For TiNiSi (Pnma), the thickness of a film with (001) faces giving a density of states near the Fermi level of 0.84 states/eV per atom, within 0.02 states/eV per atom, was sought. The runs used PBEsol in SIESTA 5.4.2. Runs were available for 3.5, 7, 10.4 and 13.9 Å, and only for these.

The first run, at 13.9 Å, gave 0.69 states/eV per atom. Next came 7 Å, which gave 1.03 states/eV per atom. It was chosen because the first run, made at an extreme setting, had given a value that was too low, leaving settings on one side only. The runs at 7 Å and 13.9 Å fell on opposite sides of the target. A run at 10.4 Å, in between, gave 0.83 states/eV per atom. Since this met the target within the tolerance, the search was complete after three runs.